Exercise: which of 11 films with (110) faces that contain phosphorus has a minimum direct gap of 1.50 eV, within 0.05 eV? The minimum direct gap is calculated with PBEsol in VASP 6.6.1, one candidate at a time. Start from mean nearest-neighbour distance, known for each candidate from earlier calculations.

| candidate | crystal structure | film | mean nearest-neighbour distance (Å) |
|---|---|---|---|
| MgSiP2(110) | I-42d | 16.2 Å | 2.30 |
| ZnSiP2(110) | I-42d | 3.8 Å | 2.20 |
| ZnSnP2(110) | I-42d | 4.0 Å | 2.36 |
| GaP(110) | zinc blende | 17.3 Å | 2.34 |
| LiZn2CuP2(110) | – | 8 Å, Cu at the surface | 2.38 |
| SrCaPBr(110) | – | 9 Å, Ca at the surface | 2.92 |
| Al2SbP(110) | – | 9 Å, P at the surface | 2.45 |
| In5As3P2(110) | – | 11 Å, P at the surface | 2.58 |
| LuPO4(110) | I4_1/amd | 4.8 Å | 1.66 |
| Al7As5P2(110) | – | 14 Å, P at the surface | 2.41 |
| GaInP2(110) | I-42d | 4.0 Å | 2.34 |

Guide: in earlier results for films with (110) faces that contain phosphorus, the minimum direct gap is mostly smaller where the mean nearest-neighbour distance is larger.

1. We start with GaInP2(110): 1.96 eV.
2. Since the value is too high, Al2SbP(110) follows, its mean nearest-neighbour distance being larger at 2.45 Å. It yields 0.69 eV.
3. Linear estimate from the last two results: a mean nearest-neighbour distance of about 2.38 Å. The closest remaining candidate is LiZn2CuP2(110), at 2.38 Å. It gives 0.60 eV.
4. The result for LiZn2CuP2(110) moved away from the target, against the rule of thumb, so mean nearest-neighbour distance is not all that counts. The search goes on. Since the value is too low, ZnSnP2(110) follows, its mean nearest-neighbour distance being smaller at 2.36 Å. It yields 1.47 eV.

This crystal meets the tolerance and ends the search.